### Dependence of the in-plane stress of Zn4CdTeS4 (R3m) on biaxial strain in the (0001) plane, with a search for a set value

The aim is to find the biaxial strain in the (0001) plane that brings the in-plane stress of Zn4CdTeS4 (R3m) to 1.130 GPa within 0.200 GPa, using PBE calculations performed in VASP 6.6.1. The available runs are restricted to the settings -2, -1, +1 and +2 %.

At -1 %, the first run yields -1.167 GPa. As the current value is too low and more stretching needs more tensile stress, the search moves to +1 %. The result there is 1.091 GPa. With this result the target of 1.130 GPa is met within the tolerance, and the search ends.